**Search among crystals of space group Fm-3m for a given density of states near the Fermi level**

Search among 8 crystals of space group Fm-3m for a density of states near the Fermi level of 1.08 states/eV per atom, within 0.02 states/eV per atom. Each candidate is calculated separately with LDA, using VASP 6.6.1. The crystal structures had been relaxed with r2SCAN beforehand.

The candidates, with their known mean atomic mass:

<table>
<tr><th>candidate</th><th>mean atomic mass (u)</th></tr>
<tr><td>HfNbPb2O6</td><td>78.2</td></tr>
<tr><td>Na2TaBr6</td><td>78.5</td></tr>
<tr><td>Rb2TaBr6</td><td>92.4</td></tr>
<tr><td>ZrRuPb2O6</td><td>70.3</td></tr>
<tr><td>K2TaCl6</td><td>52.4</td></tr>
<tr><td>Cs2TaBr6</td><td>102.9</td></tr>
<tr><td>K2TaBr6</td><td>82.1</td></tr>
<tr><td>Ba2NbRuO6</td><td>56.5</td></tr>
</table>

For crystals of space group Fm-3m, earlier results indicate that the density of states near the Fermi level is mostly higher where the mean atomic mass is higher. The choice of candidates follows this trend. Na2TaBr6 is calculated first and gives 0.83 states/eV per atom. The value is below the target. The next candidate, Rb2TaBr6, has a higher mean atomic mass of 92.4 u and yields 0.97 states/eV per atom. Too low. Next is a crystal with a higher mean atomic mass, namely Cs2TaBr6 (102.9 u), which gives 1.09 states/eV per atom. This is the crystal that was looked for. The search took three runs.